The maximum zone-centre phonon frequency without LO shift of GaInAsP (R3m) was to be brought to 314.9 cm⁻¹, within 0.5 cm⁻¹, by choice of the strain along [0001] under uniaxial stress. The runs used PBEsol in VASP 6.6.1. No runs were possible between or beyond the listed settings, which were -0.75, 0, +0.75 and +1.5 %.

A first run at +1.5 % gave 308.6 cm⁻¹.

With the first run already at the end of the available settings and its result too low, only one side was left to search. The run at 0 % followed and gave 314.7 cm⁻¹.

With this the target was reached within the tolerance. The search took two runs in total.